The search determines the biaxial strain in the (0001) plane at which the volume per atom of TaPbS2 (P6_3/mmc) reaches 22.182 Å³ to within 0.040 Å³, using PBE calculations in VASP. The computed data cover only the settings -2.4, -1.6, -0.8 and 0 %.

At -1.6 % the result is 21.609 Å³. With the current value too low, the search moves to -0.8 %, because stretching a crystal usually gives it more volume. This setting gives 21.911 Å³. By a straight line through the two latest runs, the target lies at about -0.08 %, so 0 % is next, giving 22.197 Å³. This is within the tolerance of the target, and the search ends.